This problem asks for the strain along [100] under uniaxial stress that brings the density of ZrHfRe2Si2 (Amm2) to 12.47 g/cm³, within 0.01 g/cm³. Each run is a PET-OMAD-S calculation in UPET. Calculations can be carried out only at the following settings: -2.25, -1.5, -0.75 and 0 %.

The search begins at -2.25 %, where the result is 12.52 g/cm³.

It is known that stretching a crystal usually lowers its density. As the value so far is too high, the next setting lies on the side this indicates, and the run at -1.5 % gives 12.47 g/cm³.

This is within the tolerance, and the search ends here.